This section finds the share of O replaced by P at which BaZrO3 (cubic perovskite) has a gap between filled and empty levels of 0.7 eV, within 0.2 eV. The runs use HSE06 in VASP. These calculations start from structures relaxed with PBEsol. Runs are available only at 0, 4.17, 8.33 and 16.67 %.

The search starts at 16.67 %. This gives 0.0 eV.

The opening run used the extreme setting at one end. Its result was too low. So the search moves inward to 4.17 %. This gives 1.4 eV.

By a linear estimate from the last two runs, the target lies at about 10.4 %. The next run is at 8.33 %, the closest setting. It gives 0.6 eV.

That is within the tolerance, so no further run is needed.